Finding the pressure that gives AgInTe2 (I-42d) its desired change in volume per atom

At which pressure does the change in volume per atom of AgInTe2 (I-42d) reach -6.2 %, within 0.3 %? Calculations with r2SCAN in VASP are used to answer this question. Within this study, a crystal can be computed at 1, 2, 3 and 4 GPa only.

At 4 GPa, the starting point, the calculation returns -7.6 %. The search began at the very edge of the available settings, and that first result fell short. The next step was therefore 2 GPa, and it produced -4.2 %. On a linear estimate from the last two runs, the target lies near 3.2 GPa. The nearest setting on offer is 3 GPa, with a result of -6.0 %. That is close enough to the target of -6.2 %, so the search stops after three runs.